A density of 8.2 g/cm³, within 0.2 g/cm³, is sought among 10 crystals that contain aluminium, calculating the candidates one by one with r2SCAN+rVV10 in VASP. The table gives the known mean atomic mass of each candidate.

\begin{tabular}{lr}
\hline
candidate & mean atomic mass (u) \\
\hline
GaAlAs2 (P-4m2) & 61.6 \\
AlGaO3 (R-3c) & 28.9 \\
AlBN2 (R3m) & 16.5 \\
AlB2SbN2 (Cm) & 33.1 \\
AlPSe3 (R-3) & 59.0 \\
Al2In2SbP3 (Pm) & 62.3 \\
AlAuTe2 (P-3m1) & 119.8 \\
Y2Al3Fe (R-3m) & 52.4 \\
Y3Al3Ni2Pd (P-6) & 63.5 \\
AlGa3Ir4 (Im-3m) & 125.6 \\
\hline
\end{tabular}

The choice is guided by earlier results for crystals that contain aluminium, in which the density is mostly higher where the mean atomic mass is higher.

First, AlBN2 is calculated, giving 3.3 g/cm³.

Since the result is too low, Al2In2SbP3 is taken next, with its higher mean atomic mass of 62.3 u. It gives 4.2 g/cm³.

This result is too low, so a crystal with a higher mean atomic mass is taken next: AlAuTe2, with a mean atomic mass of 119.8 u. It gives 8.2 g/cm³.

This crystal matches the target, and the search ends here.